At which share of S replaced by Te does the volume per atom of Mg2SeS (R-3m) come to 22.1 Å³, within 0.2 Å³? The question is addressed by calculations with PBEsol, carried out in VASP. Because the runs were restricted to 0, 25, 50, 75 and 100 %, intermediate settings are not considered here.

The first run, at 25 %, gives 19.9 Å³.

Because the value falls short of the target and one run gives no direction, the next calculation is made at 0 %, with the result 18.8 Å³.

The last two runs, joined by a straight line, point to roughly 75 %. Since 75 % is the nearest setting available, it is calculated next and gives 22.0 Å³.

This lies within the tolerance, and the search ends.